Problem: at which share of Hf replaced by Y does the lattice parameter a of Hf4C3N (Pm-3m) reach 4.627 Å, within 0.005 Å? Calculations with r2SCAN in VASP answer this. Runs can be carried out at 0, 6.25, 12.5 and 25 % and at no other setting.

Starting at 25 % gives 4.696 Å. The first run lies at a limit of the range, and its result is too high. Only one direction is left. The run at 6.25 % gives 4.626 Å.

The deviation from the target 4.627 Å is within the tolerance. The search ends here. An exact value of 4.627 Å corresponds, by interpolation, to about 6.52 %.